Using UPET with PET-OMat-S, the density is calculated for candidates from 8 crystals of space group Pm-3n, one at a time, until one reaches 20.700 g/cm³ within 0.400 g/cm³.

The table below lists the known mean atomic mass of each candidate.

```
candidate  mean atomic mass (u)
V3Ga                         56
OsRe3                       187
V3Cu                         54
Ta3Au                       185
Nb3Os                       117
Cr3Ge                        57
Nb3Ga                        87
Ta3Ga                       153
```

Earlier results for crystals of space group Pm-3n show that those with a higher mean atomic mass mostly have a higher density, and this guides the choice of candidates. The search starts with Ta3Ga, which gives 14.481 g/cm³. This is too low, so a crystal with a higher mean atomic mass comes next: OsRe3, whose mean atomic mass is 187 u. It gives 20.577 g/cm³. This meets the target of 20.700 g/cm³ to within tolerance, and the search among the crystals ends.